Among 8 crystals of space group P3m1, we looked for an elastic constant C12 of 79.28 GPa, within 3.00 GPa. The elastic constant C12 was computed with PET-MAD-S 1.6+D3(BJ) in UPET 0.3.1 for one candidate at a time.

Earlier calculations provide the mean nearest-neighbour distance for all candidates. The table lists them.

```
candidate    mean nearest-neighbour distance (Å)
Ga3SbAsP                                   2.428
GeC                                        1.971
ZnCd3Br2Cl6                                2.624
AlGa2N3                                    1.912
Zr4SeS7                                    2.576
YAgSe2                                     2.663
Al6As5P                                    2.425
Cd4Hg2TeS5                                 2.554
```

We guided the choice by a trend seen in earlier results for crystals of space group P3m1. Those with a larger mean nearest-neighbour distance mostly show a lower elastic constant C12.

1. The first calculation, for Cd4Hg2TeS5, gives 47.96 GPa.
2. The result falls short of the target. Al6As5P, with its smaller mean nearest-neighbour distance of 2.425 Å, gives 50.15 GPa.
3. The value is too low. The next candidate, GeC, has a smaller mean nearest-neighbour distance of 1.971 Å and gives 92.02 GPa.

The search ended without a match. From the results so far and the search rule, the wanted crystal should have a mean nearest-neighbour distance between 1.971 Å and 2.425 Å. None of the untried candidates lies in this range. The closest result was that of GeC, with 92.02 GPa.